Search among films with (110) faces that contain ruthenium for a target work function

Among 9 films with (110) faces that contain ruthenium, we look for one with a work function of 4.42 eV within 0.02 eV. The work function is calculated for one candidate at a time with PBE in the unnamed code. Earlier calculations provide the mean nearest-neighbour distance for every candidate. The following table collects these values.

\begin{tabular}{lrrr}
\hline
candidate & crystal structure & film & mean nearest-neighbour distance (Å) \\
\hline
Ti2Al3Ru5(110) & – & 11 Å, Ti at the surface & 2.5803 \\
Al2CoRu(110) & Heusler & 6.2 Å & 2.5121 \\
NbRuSb(110) & half-Heusler & 10.9 Å & 2.5886 \\
Fe2NiRu(110) & P4/mmm & 6.3 Å & 2.4735 \\
TaNbRu2(110) & P4/mmm & 4.3 Å & 2.6167 \\
NiRu3(110) & Cmc2\_1 & 9.0 Å & 2.5324 \\
Al5NiPt2Ru2(110) & P4mm & 6.5 Å & 2.5357 \\
Al3Ru5Si2(110) & – & 11 Å, Si at the surface & 2.5376 \\
Al3Ru5Ge2(110) & – & 11 Å, Ge at the surface & 2.5941 \\
\hline
\end{tabular}

Earlier results are available for films with (110) faces that contain ruthenium. They show that the work function mostly falls as the mean nearest-neighbour distance rises, so a larger mean nearest-neighbour distance points to a smaller work function. This guides the selection. Starting with Al3Ru5Si2(110), the result is 4.76 eV. Too high a result calls for a larger mean nearest-neighbour distance. The candidate TaNbRu2(110), at 2.6167 Å, gives 4.34 eV. A straight line through the last two results puts the target at a mean nearest-neighbour distance of about 2.6016 Å. Of the remaining candidates, Al3Ru5Ge2(110) comes nearest, with 2.5941 Å. It gives 4.66 eV. The search ended without a match after three runs. Based on the results so far and the search rule, the sought crystal should have a mean nearest-neighbour distance between 2.5941 Å and 2.6167 Å. None of the untried candidates falls in this range. The closest result was that of TaNbRu2(110), with 4.34 eV.